Among 13 crystals of space group I-4m2, I searched for one with an effective electron mass of 2.632 mₑ, within 0.040 mₑ. The calculations used r2SCAN in the unnamed code, one candidate per run.

Each candidate's minimum direct gap is known from earlier calculations, as follows:

| candidate | minimum direct gap (eV) |
|---|---|
| Mg5Te4S | 2.805 |
| YSc2InN4 | 1.174 |
| MgZn2Hg2Te5 | 0.733 |
| YNbSiGeO8 | 3.450 |
| AlGa2In2Sb5 | 0.425 |
| AlGa2In2As5 | 0.751 |
| AlGa2In2P5 | 1.797 |
| Y2CuPSe2 | 1.392 |
| HfSi2SnO8 | 3.677 |
| Zn3Cd2SeS4 | 1.762 |
| ZnCd2Se2S | 1.325 |
| Cd5S4O | 1.169 |
| AlGa2In2N5 | 1.227 |

Earlier results for crystals of space group I-4m2 show that those with a larger minimum direct gap mostly have a larger effective electron mass. I used that to choose among the candidates.

The first candidate is AlGa2In2P5. Its effective electron mass comes out as 0.212 mₑ.

That is too low. So the next candidate has a larger minimum direct gap: YNbSiGeO8, at 3.450 eV. It gives 2.651 mₑ.

That matches the target of 2.632 mₑ. The search ends with this crystal, after two runs.